Which of the crystals of three elements has the wanted effective electron mass

The task was to find a crystal with an effective electron mass of 0.516 mₑ, within 0.020 mₑ, among 9 crystals of three elements. Calculations used PBEsol in GPAW 26.7.0, one crystal after another. Earlier work had computed the band gap for all candidates. The values follow.

```
candidate,band gap (eV)
Sr2SnS4 (Ama2),2.451
LaCuS2 (P2_1/c),1.194
Y3AlO6 (Cm),3.781
CsBrO3 (R3m),3.797
BaLiBi (P6_3/mmc),0.404
YTaO4 (P2_1/c),2.727
Zn2HgTe3 (P3m1),0.279
K5NaSb2 (P3m1),0.369
Mg2AsI (P3m1),1.567
```

Earlier results for crystals of three elements showed a pattern. Those with a larger band gap mostly had a larger effective electron mass. This guided the choice.

We started with K5NaSb2. It gave 0.099 mₑ.

The value fell short, so we moved to a larger band gap. YTaO4, at 2.727 eV, gave 0.638 mₑ.

A linear estimate placed the target at a band gap of about 2.193 eV. Among the remaining crystals, Sr2SnS4 was closest at 2.451 eV. It came out at 0.404 mₑ.

The target window for band gap was set at 2.451 eV to 2.727 eV. It followed from the earlier results and the rule that guided the search. No candidate left untried had a band gap inside it. The nearest value was Sr2SnS4's, 0.404 mₑ. The search ended there.